Among 14 antimony-doped crystals, the one with a maximum gap near the Fermi level of 1.592 eV, within 0.090 eV, was sought. The maximum gap near the Fermi level was calculated for one candidate at a time with r2SCAN in GPAW.

Earlier calculations have provided the change in volume per atom for each candidate. These values are given below.

| candidate | crystal structure | defect | change in volume (%) |
|---|---|---|---|
| SiGe3O8 | Pmmm | Sb-doped, cell of 48 atoms | 3.10 |
| LiHS | Pmc2_1 | Sb-doped, cell of 24 atoms | 6.28 |
| CdP2 | Pna2_1 | Sb-doped, cell of 24 atoms | 3.01 |
| SiSn | zinc blende | Sb-doped, cell of 32 atoms | 0.57 |
| Si11Ge5 | Pm | Sb-doped, cell of 32 atoms | 1.18 |
| Mg2Ge | antifluorite | Sb-doped, cell of 24 atoms | 2.35 |
| CoAsS | P2_13 | Sb-doped, cell of 24 atoms | 1.96 |
| Ge4Te3Se | Pm | Sb-doped, cell of 32 atoms | 0.35 |
| Be3CdSeS3 | P3m1 | Sb-doped, cell of 32 atoms | 1.83 |
| C | diamond | Sb-doped, cell of 32 atoms | 10.12 |
| OsAs2 | Pnnm | Sb-doped, cell of 24 atoms | 1.66 |
| Si3Ge2Sn | P3m1 | Sb-doped, cell of 24 atoms | 0.25 |
| Si3Ge2 | Cm | Sb-doped, cell of 30 atoms | 1.65 |
| SiGe2 | I-4m2 | Sb-doped, cell of 30 atoms | 1.76 |

In the search, use was made of the tendency, seen in earlier results for antimony-doped crystals, of a larger change in volume per atom to go mostly with a larger maximum gap near the Fermi level.

1. The first candidate is Sb-doped Si11Ge5, whose maximum gap near the Fermi level was calculated as 0.672 eV.
2. As the value fell short of the target, Sb-doped SiGe3O8, whose change in volume per atom is larger at 3.10 %, was calculated next and gave 2.494 eV.
3. The two most recent results, joined by a straight line, point to a change in volume per atom of roughly 2.15 %. Sb-doped CoAsS, with 1.96 %, is the nearest remaining candidate, and its calculation gave 1.060 eV.
4. According to a linear estimate, a change in volume per atom of about 2.38 % is required. The nearest candidate left is Sb-doped Mg2Ge, at 2.35 %, which gave 0.335 eV.
5. The calculation for Sb-doped Mg2Ge contradicted the rule of thumb by moving away from the target. Other factors besides the change in volume per atom are therefore involved, and the search was continued. As the value fell short of the target, Sb-doped CdP2, whose change in volume per atom is larger at 3.01 %, was calculated next and gave 1.571 eV.

This crystal was therefore identified as the one sought, after five runs.